# A search among crystals that contain sulfur for a given Debye temperature

Target: a Debye temperature of 310.7 K, within 6.0 K. Candidates: 15 crystals that contain sulfur. Method: Stillinger-Weber in LAMMPS 22 Jul 2025, one candidate per run. The table lists the mean nearest-neighbour distance of each candidate, taken from earlier calculations.

```
candidate           mean nearest-neighbour distance (Å)
Cd5TeS4 (R3m)                                     2.547
Zn2Cd4TeS5 (P3m1)                                 2.463
Zn3HgSeS3 (Pm)                                    2.400
Zn2Cd2TeSe2S (P2)                                 2.493
ZnHg2S3 (P3m1)                                    2.433
Zn5SeS4 (Cm)                                      2.358
Zn6Se5S (Cm)                                      2.420
Hg4SeS3 (Cm)                                      2.547
Zn8Se3S5 (P3m1)                                   2.369
Hg4Se3S (P3m1)                                    2.594
Zn6TeSe4S (P3m1)                                  2.451
Cd2TeS (P3m1)                                     2.599
Zn4Te2SeS (Pmm2)                                  2.472
Zn8Te4SeS3 (I-4m2)                                2.458
Hg4TeSe2S (P-42m)                                 2.606
```

For crystals that contain sulfur, mean nearest-neighbour distance and Debye temperature mostly move in opposite directions in earlier results. A larger mean nearest-neighbour distance therefore suggests a lower Debye temperature. The first candidate is Hg4SeS3. Its Debye temperature comes out at 192.3 K. Since this is too low, a crystal with a smaller mean nearest-neighbour distance is taken next: Zn8Se3S5, with a mean nearest-neighbour distance of 2.369 Å, which gives 312.7 K. This crystal matches the target of 310.7 K. No further candidates are needed.